# Searching crystals of 5 elements for a wanted band gap

The aim here is to find, among 11 crystals of 5 elements, one with a band gap of 0.909 eV to within 0.200 eV. Each candidate is calculated in turn using rSCAN in VASP. The structures used here come from a prior relaxation with r2SCAN.

The candidates and their known mean atomic mass are as follows.

```json
[
  {"candidate": "ZrHfSiGeO8", "structure": "I-4", "mean atomic mass (u)": 41.54},
  {"candidate": "Zr3VRuMoSi3", "structure": "Pm", "mean atomic mass (u)": 67.32},
  {"candidate": "Ta3Nb2VAs3P3", "structure": "C2", "mean atomic mass (u)": 91.44},
  {"candidate": "YScAlInN4", "structure": "Cm", "mean atomic mass (u)": 41.46},
  {"candidate": "BaSrTiNbO6", "structure": "Pmmm", "mean atomic mass (u)": 46.17},
  {"candidate": "Si4GeSn2PbO16", "structure": "Cm", "mean atomic mass (u)": 36.90},
  {"candidate": "AlGa2InSbAs3", "structure": "Cm", "mean atomic mass (u)": 78.47},
  {"candidate": "HfGa4Si2GeO14", "structure": "Cm", "mean atomic mass (u)": 36.83},
  {"candidate": "Al8In2Sb2As3P5", "structure": "Cm", "mean atomic mass (u)": 53.43},
  {"candidate": "Al8In2Sb4AsP5", "structure": "Cm", "mean atomic mass (u)": 58.12},
  {"candidate": "ScGaSiGeO7", "structure": "P1", "mean atomic mass (u)": 29.76}
]
```

Earlier work on crystals of 5 elements suggests a helpful rule for them: where the mean atomic mass is higher, the band gap is mostly smaller. This guides the choice.

First up is ZrHfSiGeO8, which gives 4.859 eV.

Since the result is above the target, the next candidate should have a higher mean atomic mass. We pick AlGa2InSbAs3 (78.47 u), which gives 0.675 eV.

With the result below the target, we try Zr3VRuMoSi3, whose mean atomic mass of 67.32 u is lower. Its result is 0.000 eV.

The outcome for Zr3VRuMoSi3 runs against the rule of thumb, so the mean atomic mass cannot be all that matters. We proceed with the remaining candidates. Since the result is below the target, the next candidate should have a lower mean atomic mass. We pick Al8In2Sb2As3P5 (53.43 u), which gives 0.720 eV.

This is the crystal we were looking for, so the search stops here.